# Search among crystals of space group P4/nmm for a given maximum atomic spin moment

Goal: which of 10 crystals of space group P4/nmm has a maximum atomic spin moment of 2.64 μB, within 0.07 μB? Maximum atomic spin moment calculated one candidate at a time, with r2SCAN in VASP 6.6.1. Below is the volume per atom for every candidate, taken from earlier calculations.

| candidate | volume per atom (Å³) |
|---|---|
| SrMnSn | 28.107 |
| KMnBi | 31.411 |
| BaMnSbF | 24.654 |
| Co2As | 12.285 |
| SrMnSbF | 22.170 |
| NaMnBi | 26.193 |
| LaMnPO | 18.182 |
| MnPbSbF | 22.003 |
| RbMnBi | 33.842 |
| CsMnBi | 36.552 |

For crystals of space group P4/nmm, a larger volume per atom mostly goes with a larger maximum atomic spin moment. That is from earlier results. We use it to pick the next candidate. First calculation, CsMnBi: 4.31 μB. The value is too high. With a smaller volume per atom of 22.170 Å³, SrMnSbF is next and gives 4.10 μB. Over target, so smaller volume per atom next. Candidate Co2As, volume per atom 12.285 Å³. Result: 1.54 μB. Linear estimate for volume per atom: 16.532 Å³. LaMnPO is closest among those left, with 18.182 Å³. Value 3.85 μB. End of search. Going by the results and the rule used, the volume per atom we want is between 12.285 Å³ and 18.182 Å³. No candidate left to try is in that window. Nearest so far: Co2As (1.54 μB).